For 9 crystals of space group P6/mmm, the question is which one has a Debye temperature of 768.0 K within 20.0 K. Runs use PET-OMAD-S with UPET 0.3.1, one crystal at a time.

The table lists the mean nearest-neighbour distance of every candidate, taken from earlier calculations.

| candidate | mean nearest-neighbour distance (Å) |
|---|---|
| BaPd5 | 2.7614 |
| HfNb3B8 | 2.0030 |
| HfB2 | 2.0367 |
| YCu5 | 2.5343 |
| YCo3B2 | 2.1944 |
| InAg | 2.8581 |
| NbB2 | 2.0017 |
| LaGa2 | 2.7424 |
| NaHg2 | 2.9968 |

Within crystals of space group P6/mmm, earlier data link a larger mean nearest-neighbour distance with a lower Debye temperature in most cases. This guides the choice, and the rule is not applied beyond crystals of space group P6/mmm.

BaPd5 comes first and gives 272.5 K.

The result falls short of the target. Next is NbB2, whose mean nearest-neighbour distance is smaller at 2.0017 Å, and it gives 810.2 K.

Drawing a straight line through the last two results gives a mean nearest-neighbour distance near 2.0613 Å. HfB2, with 2.0367 Å, is the closest left and gives 654.6 K.

The next candidate, HfNb3B8, has a smaller mean nearest-neighbour distance of 2.0030 Å and gives 761.4 K.

This matches the target of 768.0 K within the tolerance, so the crystal is the one looked for.